# Matching a desired band gap within crystals of two elements

To find which of 11 crystals of two elements has a band gap of 7.226 eV within 0.300 eV, calculations with r2SCAN in the unnamed plane-wave code were carried out candidate by candidate. The crystal structures had previously been relaxed with r2SCAN+rVV10.

Each candidate's mean atomic mass, known beforehand, is shown below.

\begin{tabular}{lrr}
\hline
candidate & structure & mean atomic mass (u) \\
\hline
NiSe2 & Pa-3 & 72 \\
MoS2 & P6\_3/mmc & 53 \\
ZnS & Cmcm & 49 \\
CaO & rock salt & 28 \\
Sn2Te & Cmcm & 122 \\
MoS2 & R-3m & 53 \\
WS2 & P6\_3/mmc & 83 \\
Ge2Te & Cmcm & 91 \\
SnO & Pmn2\_1 & 67 \\
CO2 & Pa-3 & 15 \\
GeS & Pnma & 52 \\
\hline
\end{tabular}

For crystals of two elements, earlier results indicate that the band gap is mostly smaller where the mean atomic mass is higher. This was taken into account when the candidates were chosen. A value of 1.151 eV was obtained for the first candidate, WS2. This result is too low, so a candidate with a lower mean atomic mass was taken next: CO2 (Pa-3), with a mean atomic mass of 15 u. It gave 7.595 eV. By a linear estimate from the two latest results, the target corresponds to a mean atomic mass of about 19 u. The closest remaining candidate, CaO at 28 u, yielded 4.197 eV. The search for a crystal with a target of 7.226 eV ended without success. It was inferred from the results and from the guiding rule that the mean atomic mass of such a crystal should lie between 15 u and 28 u. No untried candidate was available in this range, and the closest result recorded was CO2 (Pa-3)'s, at 7.595 eV.